At which pressure does the lattice parameter a of H5C5N3O (P-1) reach 5.01 Å, within 0.01 Å? vdW-DF3-opt1 calculations in Quantum ESPRESSO 7.5 answer this. Calculations are available only at the following settings: 0, 2, 4, 6 and 8 GPa.

The search begins at 8 GPa, with a result of 4.71 Å. It is known that pressure usually shortens the lattice parameters. As the value is too low, the search moves to 4 GPa and obtains 4.80 Å.

The change was in the right direction but too small. Going on to 0 GPa gives 5.01 Å. The target of 5.01 Å is thus met within the tolerance, and the search stops here.